The aim was to find the biaxial strain in the plane normal to [001] that brings the volume per atom of NiSb (NiAs type) to 16.19 Å³, within 0.08 Å³. The calculations used PBEsol in the unnamed plane-wave code. The accessible settings are restricted to -4.25, -2.97, 0 and +4.36 %.

At 0 %, the first calculation gave 16.85 Å³. So far the result is too high. It is known that stretching a crystal usually gives it more volume. The search therefore moves to -4.25 %. There the value is 16.14 Å³. This meets the tolerance. In total, the search required two runs. An interpolation between the runs places the exact value of 16.19 Å³ at about -3.95 %.